One candidate at a time, PBE calculations in VASP 6.6.1 give the minimum direct gap of 13 films that contain carbon until one reaches 3.5 eV, within 0.1 eV.

Candidates and their mean nearest-neighbour distance, from earlier calculations:

```
candidate       crystal structure    film  mean nearest-neighbour distance (Å)
SiPbC2(11-20)              P6_3mc   6.8 Å                                 1.82
MgAl2C2(10-11)              P-3m1  10.5 Å                                 2.08
Si2CN4(100)                  Aea2  11.1 Å                                 1.49
Ca4TeCI2(010)                C2/m  10.4 Å                                 2.69
SiC3(11-20)                   R3m   5.7 Å                                 1.52
CO2(100)                 P4_12_12   6.1 Å                                 1.29
Al4C3(11-20)                 R-3m   8.4 Å                                 1.97
BaCO3(11-20)                  R3m   8.1 Å                                 1.59
MgC2(001)                  I4/mmm  14.1 Å                                 1.57
Si3Pb2C5(100)                  C2  15.0 Å                                 1.93
HfSiC2(11-20)              P6_3mc   6.6 Å                                 1.92
HfC(110)              zinc blende   7.1 Å                                 2.11
SrCO3(110)                   Pnma  11.2 Å                                 1.53
```

In earlier results on films that contain carbon, mean nearest-neighbour distances and minimum direct gaps mostly move in opposite directions: a larger mean nearest-neighbour distance, a smaller minimum direct gap. That guides the choice.

Starting with Si3Pb2C5(100) gives 1.0 eV. Too low. A crystal with a smaller mean nearest-neighbour distance comes next: CO2(100), at 1.29 Å. It gives 5.0 eV. Linear estimate from the last two results: a mean nearest-neighbour distance near 1.53 Å. Of the remaining candidates, SrCO3(110), at 1.53 Å, comes nearest. Result: 3.5 eV. Done in three runs: this crystal is the one that was looked for.